Our question concerns CdSe (zinc blende): for which strain along [111] under uniaxial stress is its volume per atom equal to 28.38 Å³, within a tolerance of 0.01 Å³? We answer it by calculation, using UPET with PET-OMAD-S. Only the settings 0, +0.75, +1.5 and +2.25 % are available for the calculations.

The first run, at 0 %, gives 28.15 Å³. The value so far is too low. We know that stretching a crystal usually gives it more volume, so the next setting to try is +0.75 %. It gives 28.22 Å³. If we draw a straight line through the last two runs, it meets the target at roughly +2.46 %. We therefore take the nearest available setting, +2.25 %, and obtain 28.38 Å³. The value of 28.38 Å³ at +2.25 % lies within the tolerance of the target, 28.38 Å³, so no further runs are required. The search took three runs.